Among 12 films that contain selenium, one is sought whose ionisation energy equals 4.26 eV, to within 0.06 eV. Candidates are calculated one after another with PBEsol, using VASP.

The table below lists the mean nearest-neighbour distance of every candidate, taken from earlier calculations.

```json
[
  {"candidate": "Zn3Te2Se(100)", "crystal structure": "Imm2", "film": "6.3 Å", "mean nearest-neighbour distance (Å)": 2.469},
  {"candidate": "PdPtSe4(001)", "crystal structure": "P2_1/c", "film": "5.9 Å", "mean nearest-neighbour distance (Å)": 2.376},
  {"candidate": "ZnHgSeS(11-20)", "crystal structure": "R3m", "film": "4.1 Å", "mean nearest-neighbour distance (Å)": 2.341},
  {"candidate": "Mg3TeSeS(11-20)", "crystal structure": "P3m1", "film": "8.5 Å", "mean nearest-neighbour distance (Å)": 2.499},
  {"candidate": "SnPb2TeSe2(010)", "crystal structure": "Imm2", "film": "6.2 Å", "mean nearest-neighbour distance (Å)": 2.832},
  {"candidate": "Li2Se(111)", "crystal structure": "antifluorite", "film": "6.9 Å", "mean nearest-neighbour distance (Å)": 2.538},
  {"candidate": "Ba2Bi2Se3O2(010)", "crystal structure": "C2/m", "film": "8.3 Å", "mean nearest-neighbour distance (Å)": 2.399},
  {"candidate": "Hf3Sn3Se2S10(110)", "crystal structure": "–", "film": "8 Å, Se at the surface", "mean nearest-neighbour distance (Å)": 2.453},
  {"candidate": "Al2Se3(010)", "crystal structure": "Cc", "film": "10.0 Å", "mean nearest-neighbour distance (Å)": 2.372},
  {"candidate": "MgCd2Te2Se(11-20)", "crystal structure": "P3m1", "film": "4.5 Å", "mean nearest-neighbour distance (Å)": 2.635},
  {"candidate": "SnPb4Se3S2(11-20)", "crystal structure": "R-3m", "film": "8.5 Å", "mean nearest-neighbour distance (Å)": 2.753},
  {"candidate": "Be4CdSe2S3(11-20)", "crystal structure": "R3m", "film": "7.2 Å", "mean nearest-neighbour distance (Å)": 2.113}
]
```

The choice of candidates rests on earlier findings for films that contain selenium, according to which their mean nearest-neighbour distances and ionisation energies mostly vary in opposite directions.

The search begins with MgCd2Te2Se(11-20), for which the calculation gives 5.66 eV.

This result is too high, so a crystal with a larger mean nearest-neighbour distance is taken next: SnPb2TeSe2(010), whose mean nearest-neighbour distance is 2.832 Å. It gives 4.22 eV.

The value lies within the tolerance of the target, and the crystal sought has been identified after two runs.